GaAlAs2 (P-4m2): strain along [001] under uniaxial stress needed for a given volume per atom

At which strain along [001] under uniaxial stress does GaAlAs2 (P-4m2) have a volume per atom of 22.281 Å³? Tolerance 0.010 Å³. Runs use LDA in GPAW. Settings are limited to -1, 0, +1 and +2 %. Other values cannot be run.

Initial setting 0 %. Got 22.359 Å³. −1 % is next, because stretching a crystal usually gives it more volume and the value so far is too high. It gives 22.283 Å³. Close enough to 22.281 Å³. Search done after two runs.